## Which of the crystals that contain iodine has the wanted band gap?

Using GPAW 26.7.0 with PBE, we calculate the band gap of 13 crystals that contain iodine one at a time until one comes within 0.1 eV of 1.4 eV.

From earlier calculations, we have the following values of formation energy for the candidates.

```
candidate,structure,formation energy (eV/atom)
ScCu2IN2,I-4m2,-0.254
Ni2AsI,P-6m2,0.009
Rb3I2Br,P-3m1,-1.700
KAs4IO6,P6/mmm,-1.270
Cs2IF,P4/mbm,-2.082
Na3ICl2,P-3m1,-1.670
Zr2Ge2PI,P4mm,-0.676
CsGeI2Br,Fmmm,-0.995
Ti2PI,P-6m2,-0.655
K2MnPI,Ima2,-0.565
Cs2IF,R-3m,-2.084
Ag2IBr,Imma,-0.330
PIF4,P4/nmm,-1.811
```

Looking at earlier results for crystals that contain iodine, a higher formation energy usually comes with a smaller band gap. The search makes use of this.

Our first calculation, for Rb3I2Br, yields 3.7 eV. With the result above the target, we try K2MnPI, whose formation energy of −0.565 eV/atom is higher. Its result is 0.3 eV. A linear estimate from the last two results points to a formation energy near −0.932 eV/atom. The nearest remaining candidate is CsGeI2Br, at −0.995 eV/atom, which yields 1.4 eV. It therefore matches the target of 1.4 eV, and the search is complete.